**Search among films with (100) faces for a given ionisation energy**

The question is which of 11 films with (100) faces has an ionisation energy of 3.1 eV, within 0.2 eV. I calculate the ionisation energy with r2SCAN+rVV10 in the unnamed code, one candidate at a time.

For each candidate, the mean nearest-neighbour distance is known from earlier calculations:

| candidate | crystal structure | film | mean nearest-neighbour distance (Å) |
|---|---|---|---|
| BaSrCa2Sb2O(100) | I4mm | 4.8 Å | 2.709 |
| TiGeO4(100) | Cmmm | 9.6 Å | 1.851 |
| CuSbS2(100) | Pnma | 9.0 Å | 2.335 |
| CdSO4(100) | Pmn2_1 | 13.0 Å | 1.601 |
| Cu2GeSe2S(100) | Cmc2_1 | 11.5 Å | 2.271 |
| Na3LiAgBr2Cl3(100) | Imm2 | 7.9 Å | 2.616 |
| Sr3SiO(100) | Pnma | 3.5 Å | 2.571 |
| HfTiO4(100) | C2/m | 10.3 Å | 1.936 |
| GaAg2BS4(100) | I-4 | 8.2 Å | 2.094 |
| Ca4P2O(100) | I4/mmm | 9.0 Å | 2.518 |
| Ga3As2P(100) | I-4m2 | 10.0 Å | 2.386 |

Earlier results for films with (100) faces show that those with a larger mean nearest-neighbour distance mostly have a lower ionisation energy. This relation guides the choice among the candidates.

The first calculation, for HfTiO4(100), gives an ionisation energy of 6.2 eV.

The value lies above the target, which points to a larger mean nearest-neighbour distance. The next candidate is Ca4P2O(100), with 2.518 Å, and it yields 3.1 eV.

This is the crystal I was looking for, so the search ends here.